For TiC (rock salt), the pressure giving a lattice parameter a of 4.3028 Å within 0.0020 Å is sought by calculation (PBE, CP2K). Available settings for the runs: 0, 2.5, 5 and 7.5 GPa. No other values can be run.

First run at 0 GPa: 4.3285 Å. With the value too high, 5 GPa is taken next, since pressure usually shortens the lattice parameters. Obtained: 4.3015 Å. That meets the target 4.3028 Å within tolerance. Search stopped after two runs. The interpolated setting for exactly 4.3028 Å is about 4.76 GPa.